### Looking through crystals that contain gold for a given elastic constant C13

I am looking for a crystal among 14 crystals that contain gold whose elastic constant C13 is 83 GPa, within 3 GPa. Each candidate is calculated in turn with MACE-MPA-0 in MACE. Earlier calculations provide the volume per atom for all candidates, listed here.

```
candidate,structure,volume per atom (Å³)
Li4Au2SiSn,R3m,15.8
AuRhSn2,P-3m1,21.3
AuPO2,R-3m,13.4
CrAuS2,P-3m1,17.4
MgInAu2Sn,P-6m2,23.4
Li4In2CoAu,R3m,16.3
Ca2ScAuO4,P4/mmm,14.1
Sr2Au2AsP,P-6m2,24.4
ScAuS2,R-3m,23.0
LaNi4Au,P-6m2,16.0
LiAuIr2O6,R3,11.0
Rb4AuIrC4,P-3m1,27.0
Mn6InAuC2,P4/mmm,12.6
NiAuPb4,I422,24.6
```

Among crystals that contain gold, the volume per atom and the elastic constant C13 have mostly moved in opposite directions in earlier results: where the volume per atom is larger, the elastic constant C13 is usually lower. The search uses this as a guide.

I start with Ca2ScAuO4, which gives 16 GPa.

That is too low, so the next candidate should have a smaller volume per atom: LiAuIr2O6, with 11.0 Å³. It gives 141 GPa.

A linear estimate from the last two results gives a volume per atom of about 12.4 Å³. The closest remaining candidate is Mn6InAuC2 (12.6 Å³). Its result is 84 GPa.

That matches the target of 83 GPa, and the search stops after three runs.